**Minimum direct gap across crystals of space group Immm: looking for a match to the target**

The goal here is to find, among 8 crystals of space group Immm, one with a minimum direct gap of 3.678 eV, within 0.040 eV. Candidates were calculated one after another with HSE06@PBE in GPAW. The geometries used here come from an earlier relaxation with PBE, not with the method that produced the tabulated values.

We already know the mean atomic mass for all candidates, as shown below.

| candidate | mean atomic mass (u) |
|---|---|
| HfSi2SnO8 | 40.1 |
| Rb2PtS2 | 86.0 |
| SiGe3O8 | 31.2 |
| RbO | 50.7 |
| Li2PdO2 | 30.5 |
| Na2PtO2 | 54.6 |
| Al2GaN3 | 27.6 |
| Sr2PdO3 | 54.9 |

Earlier data on crystals of space group Immm point the way here. Those with a higher mean atomic mass mostly show a smaller minimum direct gap.

The search begins with Na2PtO2, which gives 3.301 eV.

The value falls short, which points to a crystal with a lower mean atomic mass. Next is HfSi2SnO8 (40.1 u), giving 4.130 eV.

The last two results, joined by a straight line, suggest a mean atomic mass of about 48.0 u. The nearest candidate still available is RbO at 50.7 u. It gives 3.496 eV.

After three runs, the search stops without a match. Going by the results so far and the rule that guided the search, the crystal we want should have a mean atomic mass between 40.1 u and 50.7 u, but none of the candidates not yet computed falls in that range. The closest result came from RbO, at 3.496 eV.